# Search over biaxial strain in the (0001) plane for a target mean nearest-neighbour distance of Co3Cu (P-6m2)

Calculations with PBEsol in GPAW were used to find at which biaxial strain in the (0001) plane the mean nearest-neighbour distance of Co3Cu (P-6m2) came to 2.436 Å, within 0.001 Å. No runs were possible at settings other than -1.6, -0.8, 0, +0.8 and +1.6 %.

At +1.6 %, the first result was 2.443 Å. The last value was too high. The next setting, 0 %, was taken from the side indicated by the fact that stretching a crystal usually moves its atoms apart, and the run gave 2.436 Å. This met the target within the tolerance. In all, two runs were made.